Calculations with PBE in VASP 6.6.1 are used to find the biaxial strain in the (100) plane at which the mean nearest-neighbour distance of Al2GaIn3N6 (Cm) comes to 1.9989 Å, to within 0.0010 Å. Calculations are available only at -1, 0, +1 and +2 %.

At +2 %, the starting point, the calculation gives 2.0070 Å.

Because stretching a crystal usually moves its atoms apart, a value that is too high points to +1 % as the next setting. This run gives 2.0019 Å.

A linear estimate from the last two runs places the target at about +0.4 %. The run is made at 0 %, the nearest available setting, and gives 1.9968 Å.

Although 1.9989 Å lies between the results for 0 % and +1 %, which are adjacent among the available settings, both results lie outside the tolerance. The best available setting is therefore 0 %, with 1.9968 Å. Linear interpolation between the two gives approximately +0.4 % as the point where the target would be met.